Among 11 crystals of four elements, I searched for one with a transverse speed of sound of 4.375 km/s, within 0.090 km/s. The calculations used MACE-MPA-0 in MACE 0.3.16, one candidate per run. Each candidate's mean nearest-neighbour distance is known from earlier calculations, as follows:

| candidate | structure | mean nearest-neighbour distance (Å) |
|---|---|---|
| ZrHfNb2O8 | C222 | 2.0663 |
| CaY2CrO6 | R-3 | 2.0449 |
| Ti2Pt2SiGe | Pmn2_1 | 2.5160 |
| Na4Mg2Se3S | Fmm2 | 2.7124 |
| Al2GaInSb4 | Pmm2 | 2.7065 |
| Mg3Cd3Se5S | P31m | 2.5920 |
| Ga2In2Sb3As | Amm2 | 2.6585 |
| Al8C4S3O | R3m | 1.9933 |
| MgScGaO4 | Imma | 2.0275 |
| BaZrSeO2 | P4/mmm | 2.4560 |
| Hf2Ge3SnO9 | P3m1 | 2.0207 |

I went by a trend seen in earlier results for crystals of four elements. Those with a larger mean nearest-neighbour distance mostly have a lower transverse speed of sound.

1. I started with Na4Mg2Se3S, which gives 2.208 km/s.
2. The result is below the target. I moved to a crystal with a smaller mean nearest-neighbour distance, Al8C4S3O with 1.9933 Å. It comes out at 4.372 km/s.

This is the one. The search among the crystals stops here.